The task is to find the share of N replaced by C at which TiN (rock salt) has a lattice parameter a of 2.9750 Å, to within 0.0030 Å. The lattice parameter a is calculated with PBEsol in VASP. Only the settings 0, 33.3, 66.7 and 100 % are available for the runs, so the answer has to be one of these.

The first run, at 66.7 %, gives 3.0174 Å.

The value lies above the target, but from one run we cannot tell which way to move. A run at 0 % gives 2.9752 Å. The search is therefore complete after two runs, with the result within the tolerance.